**Search over the biaxial strain in the (001) plane for a target mean nearest-neighbour distance of Zr3HfO8 (P-4m2)**

The aim was to find the biaxial strain in the (001) plane at which the mean nearest-neighbour distance of Zr3HfO8 (P-4m2) reached 2.088 Å within 0.001 Å. This was determined from PET-OMat-S calculations in UPET. The grid of settings comprised -1.5, -0.75, 0, +0.75 and +1.5 % only.

The initial setting was 0 %, giving 2.074 Å. The result was too low. It is known that stretching a crystal usually moves its atoms apart. The search therefore moved to +0.75 %, and this run gave 2.081 Å. A straight line through the last two runs reached the target at about +1.50 %. The nearest available setting was +1.5 %, which gave 2.088 Å. This agreed with the target of 2.088 Å within the tolerance, and no more runs were needed after three runs.

The table below lists the complete set of runs, ordered as they were carried out.

```
strain (%)  mean nearest-neighbour distance (Å)
0                                         2.074
0.75                                      2.081
1.5                                       2.088
```